Worked exercise: using PBEsol in Quantum ESPRESSO, determine the biaxial strain in the (010) plane for which the minimum direct gap of MgZnO2 (Cm) equals 1.791 eV to within 0.010 eV. Only the settings -1, 0, +1 and +2 % can be computed. Intermediate values are not available.

We begin at 0 % and obtain 1.721 eV. The value is below the target. One run alone does not show the direction to move in, so we try +1 % next and obtain 1.651 eV. From a linear estimate, about −1.0 % should hit the target. The closest available setting is −1 %, and its result is 1.790 eV. So −1 % is the answer, since it gives 1.790 eV. This took three runs.

The table that follows lists each run in turn, in the order in which it was made.

<table>
<tr><th>strain (%)</th><th>minimum direct gap (eV)</th></tr>
<tr><td>0</td><td>1.721</td></tr>
<tr><td>1</td><td>1.651</td></tr>
<tr><td>−1</td><td>1.790</td></tr>
</table>